Find one of 14 films with (0001) faces whose ionisation energy is 6.60 eV, within 0.20 eV. You compute the candidates one after another using r2SCAN in VASP. The structures come from an earlier relaxation with PBEsol, not with the method used here. Previous calculations supply the band gap of all candidates, listed below.

| candidate | crystal structure | film | band gap (eV) |
|---|---|---|---|
| MgGeO3(0001) | R-3 | 9.2 Å | 4.6 |
| CO2(0001) | P3_121 | 7.7 Å | 6.0 |
| CaMg2Bi2(0001) | P-3m1 | 7.6 Å | 1.3 |
| Al2S3(0001) | R-3c | 5.4 Å | 2.4 |
| Rh2O3(0001) | R-3c | 4.6 Å | 0.2 |
| Ba3GaN3(0001) | – | 8 Å, Ga at the surface | 0.9 |
| Si3N4(0001) | – | 7 Å, N at the surface | 2.4 |
| Al5InO9(0001) | – | 13 Å, In at the surface | 2.5 |
| Ge15P2N18(0001) | – | 8 Å, P at the surface | 1.3 |
| Sc2O3(0001) | R-3c | 9.4 Å | 4.6 |
| Ge3N4(0001) | P6_3/m | 6.2 Å | 1.5 |
| GeSn(0001) | R-3m | 7.1 Å, H-capped | 0.4 |
| SnO2(0001) | P3_121 | 8.3 Å | 2.2 |
| Bi2O3(0001) | R-3c | 9.2 Å | 2.4 |

The choice follows a trend from earlier results for films with (0001) faces. Where the band gap is larger, the ionisation energy is mostly higher as well.

For Ge15P2N18(0001), the first candidate, you obtain 6.02 eV. That is too low, so the next candidate has a larger band gap: Ge3N4(0001), with 1.5 eV. It gives 6.51 eV. Ge3N4(0001) meets the target with 6.51 eV, after two runs.